### Setting the band gap of GeBi3SbTe7 (P3m1) by biaxial strain in the (0001) plane

Using the unnamed code at the rVV10 level, we searched for the biaxial strain in the (0001) plane giving GeBi3SbTe7 (P3m1) a band gap of 0.452 eV, within 0.006 eV. We can carry out calculations at -2.25, -1.5, -0.75 and 0 %, and at no other settings.

The first run, at 0 %, gives 0.328 eV. The opening run used the end setting and fell short. Only one side of the range is left to try, so the next run uses -1.5 %, giving 0.407 eV.

Linearly, the target should lie near -2.35 %. The closest setting available is -2.25 %, and it gives 0.450 eV. This is close enough to 0.452 eV, and the search ends after three runs.

The table below summarises each run in turn, in the order carried out.

\begin{tabular}{lr}
\hline
strain (\%) & band gap (eV) \\
\hline
0 & 0.328 \\
-1.5 & 0.407 \\
-2.25 & 0.450 \\
\hline
\end{tabular}